# Which of the crystals of three elements comes closest to the target maximum zone-centre phonon frequency without LO shift

Using PBEsol in GPAW 26.7.0, we searched among 9 crystals of three elements for one whose maximum zone-centre phonon frequency without LO shift is 542.21 cm⁻¹, allowing a deviation of 10.00 cm⁻¹, and calculated the candidates one by one. Earlier calculations have already given the volume per atom for every candidate, and these values are collected in the following table.

| candidate | volume per atom (Å³) |
|---|---|
| BaMoO3 (cubic perovskite) | 12.939 |
| FeRu2Pb (Heusler) | 15.201 |
| YSc2N3 (P4/mmm) | 12.259 |
| Zn3SeS2 (I-4m2) | 20.224 |
| YNbO4 (P2/c) | 11.927 |
| MgCdSe2 (P-4m2) | 27.041 |
| Al4SbAs3 (Pmm2) | 24.397 |
| CoIrGe2 (P2_1) | 13.408 |
| LiCuCl2 (P4/mmm) | 15.909 |

The selection was guided by the trend seen earlier for crystals of three elements, in which a larger volume per atom mostly comes with a lower maximum zone-centre phonon frequency without LO shift.

A first calculation, for Zn3SeS2, yielded a maximum zone-centre phonon frequency without LO shift of 321.28 cm⁻¹. The result was too low. We therefore chose a candidate with a smaller volume per atom, CoIrGe2 with 13.408 Å³, and obtained 285.27 cm⁻¹. Contrary to the trend we had relied on, CoIrGe2 moved the result away from the target, which tells us that more than the volume per atom is at work. We went on with the search. Since the value lay below the target, the next candidate was YSc2N3, which has a smaller volume per atom of 12.259 Å³, and its calculation returned 611.78 cm⁻¹. Following a straight line through the previous two results, we looked for a volume per atom near 12.504 Å³. The best match left was BaMoO3, with 12.939 Å³, and it gave 541.31 cm⁻¹. With this result the sought crystal had been found, and no further candidates were examined.